Among 13 indium-doped crystals, the one with a change in volume per atom of 2.83 % is to be found, to within 0.10 %. The candidates are calculated one at a time in UPET with PET-OMat-S. Earlier calculations have provided the distance to the site's neighbours of all candidates. They are collected in the following table.

<table>
<tr><th>candidate</th><th>crystal structure</th><th>defect</th><th>mean distance to neighbours (Å)</th></tr>
<tr><td>Ge9Sn</td><td>R3m</td><td>In-doped, cell of 40 atoms</td><td>2.62</td></tr>
<tr><td>NaSn2BiO6</td><td>R3</td><td>In-doped, cell of 30 atoms</td><td>2.20</td></tr>
<tr><td>Cd2TeSe</td><td>P-4m2</td><td>In-doped, cell of 32 atoms</td><td>2.77</td></tr>
<tr><td>ScZnAlO4</td><td>R3m</td><td>In-doped, −3% biaxial strain in the (0001) plane, cell of 28 atoms</td><td>2.10</td></tr>
<tr><td>RuGe</td><td>P2_13</td><td>In-doped, cell of 32 atoms</td><td>2.88</td></tr>
<tr><td>Si5GeSn2</td><td>P-42m</td><td>In-doped, cell of 32 atoms</td><td>2.60</td></tr>
<tr><td>Pb4Se3S</td><td>Pm-3m</td><td>In-doped, cell of 32 atoms</td><td>3.00</td></tr>
<tr><td>Cu2GeO4</td><td>I4_1/amd</td><td>In-doped, cell of 28 atoms</td><td>2.08</td></tr>
<tr><td>GeCS4</td><td>I-4</td><td>In-doped, cell of 30 atoms</td><td>2.51</td></tr>
<tr><td>Al2GaAs3</td><td>P3m1</td><td>In-doped, cell of 48 atoms</td><td>2.61</td></tr>
<tr><td>TiZnCdSe4</td><td>I-4</td><td>In-doped, −3% biaxial strain in the (001) plane, cell of 35 atoms</td><td>2.63</td></tr>
<tr><td>TiSnPb2O6</td><td>P4mm</td><td>In-doped, cell of 40 atoms</td><td>2.15</td></tr>
<tr><td>HfTe2</td><td>Fd-3m</td><td>In-doped, cell of 48 atoms</td><td>3.01</td></tr>
</table>

In earlier results for indium-doped crystals, crystals with a larger distance to the site's neighbours mostly showed a smaller change in volume per atom. Candidates are therefore picked with this trend in mind. The search is started with In-doped Ge9Sn. Its change in volume per atom comes out as −0.18 %. A smaller distance to the site's neighbours should bring the value up, so In-doped Cu2GeO4 is chosen, with 2.08 Å. Its result is 2.87 %. The target of 2.83 % is met by In-doped Cu2GeO4, for which 2.87 % is obtained. In total, two runs were needed.